### Finding the number of layers at which WSe2 (P6_3/mmc) has the desired ionisation energy

Calculations with LDA, run in SIESTA 5.4.2, are used to find the number of layers that gives WSe2 (P6_3/mmc) an ionisation energy of 5.353 eV within 0.020 eV. The structures used were those relaxed previously with PBE+D3(BJ), a separate method. Runs may be made at 1, 2, 3 and 4 layers. No other settings are possible.

The initial run at 1 layer gives a value of 5.590 eV. The first value, obtained at the extreme setting, exceeds the target. Only one side is left open, and the next run, with 3 layers, gives 5.263 eV. The target lies between the results at 1 layer and 3 layers, so the next run is at 2 layers, between the two. It gives 5.357 eV. The result lies within the tolerance of the target value, so the search is complete after three runs.